The question here is at which pressure the density of Li2AuSn (F-43m) reaches 8.526 g/cm³, within 0.030 g/cm³. Calculations with SCAN in VASP are used to answer it. Calculations can be run only at the following settings: 0, 1.5, 3, 4.5 and 6 GPa.

At 0 GPa, the first calculation gives 8.358 g/cm³.

The value so far is too low. Since pressure raises the density, the next run moves to 1.5 GPa, which gives 8.525 g/cm³.

The value falls within the tolerance of the target, which completes the search in two runs.